**Tuning the band gap of Li6BrClO2 (P4/mmm) by strain along [001] under uniaxial stress**

The aim is to find the strain along [001] under uniaxial stress that brings the band gap of Li6BrClO2 (P4/mmm) to 6.09 eV, within 0.01 eV. Each run is an HSE06@PBE calculation in GPAW. The structures used here come from an earlier relaxation with PBE. For reference, the available settings are 0, +1.2, +2.4 and +3.6 %, and no others.

The first run, at +2.4 %, gives 6.01 eV. This is too low. One run does not show which way to go, so a second run is made at +1.2 %. It gives 6.09 eV. This falls within the tolerance, so the search is complete.